This search targets a volume per atom of 10.601 Å³ (within 0.010 Å³) for SiC (zinc blende), varying the biaxial strain in the (110) plane. All runs use PBEsol in the unnamed plane-wave code. Runs can be performed at 0, +0.5, +1 and +1.5 %, but not at any intermediate setting.

A first run at +1 % gives 10.514 Å³.

So far the value is too low. We know that stretching a crystal usually gives it more volume, so the search continues with +1.5 % and obtains 10.604 Å³.

This is within the tolerance, so the search ends here after two runs.